For ZrHfTi2N4 (Cmmm), which biaxial strain in the (001) plane gives a volume per atom of 11.61 Å³, to within 0.03 Å³? Calculations with PW91, run in VASP, will tell us. The runs are restricted to 0, +1.5, +3 and +4.5 %, and no other settings can be used.

Starting at 0 %, we obtain 10.91 Å³.

The current value is too low, and stretching a crystal usually gives it more volume. This points towards +3 %, where the result is 11.37 Å³.

A linear estimate from the last two runs puts the target at about +4.6 %. The nearest setting we can use is +4.5 %, giving 11.60 Å³.

This result is close enough to the target, so no further runs are needed.